## Crystals that contain oxygen: screening by Young's modulus

For 9 crystals that contain oxygen, the question is which one has a Young's modulus of 32 GPa within 7 GPa. Runs use SevenNet-l3i5 with SevenNet, one crystal at a time.

Known formation energy of the candidates, from earlier calculations:

| candidate | formation energy (eV/atom) |
|---|---|
| LaScNb2O8 (C2) | -2.99 |
| Sr4ZrHfO8 (P2/m) | -3.12 |
| SiGeSn2O8 (Pmmm) | -1.77 |
| GaSbO4 (P3_121) | -1.39 |
| AlInO3 (R32) | -2.20 |
| Mg2ZnSnO4 (Cmmm) | -1.70 |
| Sc4SeS2O3 (C2) | -2.46 |
| BaCNClO (P2_1/m) | -1.62 |
| Lu2Si2O7 (C2/m) | -3.28 |

In earlier results for crystals that contain oxygen, those whose formation energy is higher mostly have a lower Young's modulus. The selection follows this rule, restricted to crystals that contain oxygen. First candidate: LaScNb2O8, giving 95 GPa. The next candidate, Sc4SeS2O3, has a higher formation energy of -2.46 eV/atom and gives 89 GPa. The result exceeds the target. Next is SiGeSn2O8, whose formation energy is higher at -1.77 eV/atom, and it gives 284 GPa. Contrary to the rule of thumb, SiGeSn2O8 moves the result away from the target, which shows that the formation energy is not the only factor. The search continues. The next candidate, GaSbO4, has a higher formation energy of -1.39 eV/atom and gives 31 GPa. The search stops here, since this crystal meets the target. Total: four runs.